Which of 12 crystals of space group P1 that contain selenium has a volume per atom of 14.32 Å³, within 0.60 Å³? The volume per atom is calculated with PBE in VASP 6.6.1, one candidate at a time.

The following table gives the known mean atomic mass for each candidate.

| candidate | mean atomic mass (u) |
|---|---|
| In2SbSe3 | 98 |
| ZnCd3Se3S | 84 |
| Zn5Se2S3 | 58 |
| Sn4Se3S | 93 |
| Pb3Te2Se | 159 |
| Cd3Te2Se | 112 |
| ZnBe3Se | 34 |
| ZnBe2Se3 | 53 |
| HfSn2Se6 | 99 |
| ZnBeSe | 51 |
| PtSeS4 | 67 |
| ZnCdSe4S2 | 70 |

The choice is guided by earlier results for crystals of space group P1 that contain selenium, in which a higher mean atomic mass mostly comes with a larger volume per atom. For the first candidate, ZnBe2Se3, the calculation gives 19.38 Å³. The result is above the target. We therefore turn to a crystal with a lower mean atomic mass, namely ZnBe3Se (34 u), and obtain 13.94 Å³. The search is therefore complete after two runs, and this crystal is the answer.